Objective: a Fermi velocity of 9.846 ×10⁵ m/s ± 0.010 ×10⁵ m/s for InCuAgSn (P3m1), reached by adjusting the biaxial strain in the (10-10) plane. Method: LDA, run in VASP. The available settings are limited to 0, +1, +2 and +3 %, and no runs are possible in between.

Run 1 at 0 %: 9.875 ×10⁵ m/s. With +1 %, the next run gives 9.804 ×10⁵ m/s. This follows from the first run, which used the outermost setting and returned a value that was too high, so only one side of the range was left to search. Neither 0 % nor +1 % gives a result within tolerance, although the target of 9.846 ×10⁵ m/s lies between them and no setting exists in between. The better of the two is 0 %, at 9.875 ×10⁵ m/s. A linear estimate places the target at approximately +0.4 %.